The task is to find the strain along [001] under uniaxial stress at which the maximum atomic spin moment of MnFe3Ni4 (I4/mmm) reaches 2.931 μB, to within 0.006 μB. Calculations with PBE in VASP are used to answer it. Only the settings 0, +0.5, +1 and +1.5 % are available for calculation.

The initial run was made at 0 % and gave 3.008 μB. Because the first setting was at the edge of the range and its value was too high, the remaining settings all lie in one direction. +0.5 % follows and returns 2.974 μB. A straight line through the last two runs suggests +1.13 %. The nearest setting that can be used is +1 %, giving 2.930 μB. That is close enough to the target, and the search stops at this point.